# Finding the biaxial strain in the (0001) plane that gives Si2GeSn (P-6m2) a target mean nearest-neighbour distance

The target is a mean nearest-neighbour distance of 2.4607 Å (within 0.0020 Å) for Si2GeSn (P-6m2). Calculations with GFN1-xTB in tblite 0.8.0 locate the required biaxial strain in the (0001) plane. We considered exclusively the values -1.2, 0, +1.2 and +2.4 %.

At 0 %, the initial calculation yields 2.4742 Å. At this stage the result is too high. It is known that stretching a crystal usually moves its atoms apart. The search therefore moves to -1.2 %, which yields 2.4608 Å. This lies within the tolerance of the target, so the search ends after two runs.